# Tuning the in-plane stress of CoNi2Si6 (P-3m1) by biaxial strain in the (0001) plane

The study seeks the biaxial strain in the (0001) plane at which CoNi2Si6 (P-3m1) has an in-plane stress of -5.4 GPa, within 0.5 GPa. We run PET-MAD-S 1.6 in UPET to find it. Runs are available at -1.5, -0.75, +0.75 and +1.5 % and at no other setting.

The search begins at -0.75 %, which gives -2.6 GPa. With the value too high, the study turns to the side that the physics favours, because more stretching needs more tensile stress. It runs -1.5 % and obtains -5.4 GPa. This falls inside the tolerance, and no further run is needed.